### Searching crystals that contain sulfur for a chosen density

We look for a crystal among 14 crystals that contain sulfur whose density is 2.069 g/cm³, within 0.200 g/cm³. The density is calculated with CHGNet 0.3.0, using the chgnet package, for one candidate after the other.

Before the search begins, the mean atomic mass is known for every candidate. The table lists these values.

| candidate | structure | mean atomic mass (u) |
|---|---|---|
| Zr3HfS8 | P1 | 59.1 |
| NaLi4Ag3S4 | P-43m | 41.9 |
| CaHf2W2S6 | P4/mmm | 87.0 |
| InCuGeS4 | I-4 | 54.2 |
| AlAgS2 | P6_3/mmc | 49.7 |
| Na2S | P6_3/mmc | 26.0 |
| Cd3Se2S | P-3m1 | 87.9 |
| Zn2Hg2Te2SeS | P3m1 | 112.3 |
| NaBiS2 | R-3m | 74.0 |
| Mg5CdS6 | Cm | 35.5 |
| HfSO | P2_13 | 75.5 |
| Cd2HgSeS2 | P3m1 | 94.8 |
| BaSnSO2 | P4/mmm | 64.0 |
| ZnCd5S6 | P3m1 | 68.3 |

The choice of candidate is guided by earlier results for crystals that contain sulfur, in which a higher mean atomic mass mostly came with a higher density. We begin with CaHf2W2S6. Its density comes out as 7.536 g/cm³. Since the result is above the target, we look for a lower mean atomic mass. Na2S, at 26.0 u, gives 2.111 g/cm³. This result meets the tolerance, so this crystal is the one we wanted.